## Which share of Mg replaced by Zn gives MgTe (wurtzite) the desired lattice parameter c

For MgTe (wurtzite), we search for the share of Mg replaced by Zn that gives a lattice parameter c of 7.1016 Å within 0.0200 Å. The runs use PET-MAD-S 1.6 in UPET 0.3.1. Calculations are available only at 0, 25, 62.5, 75 and 100 %.

At 25 %, the result is 7.3946 Å.

This exceeds the target. A single run gives no direction. At 62.5 %, the result is 7.2428 Å.

A linear estimate from the last two runs gives about 97 %. We run at 100 %, the closest setting, and obtain 7.0948 Å.

The result lies within the tolerance. The search ends after three runs.